The aim is to find the biaxial strain in the (100) plane at which HfSi2Ge4SnO16 (Cm) has a mean nearest-neighbour distance of 1.8470 Å, within 0.0010 Å. The mean nearest-neighbour distance is calculated with PBEsol in VASP. The available settings are limited to -3, -2, -1 and 0 %.

The search begins at -1 %, with a result of 1.8562 Å. So far the value is too high. The next setting, -3 %, is chosen on the side indicated by the fact that stretching a crystal usually moves its atoms apart, and it gives 1.8386 Å.

Drawing a straight line through the last two results gives about -2.0 % for the target. We use -2 %, the nearest available setting, and obtain 1.8470 Å. With 1.8470 Å at -2 %, the target of 1.8470 Å is met after three runs.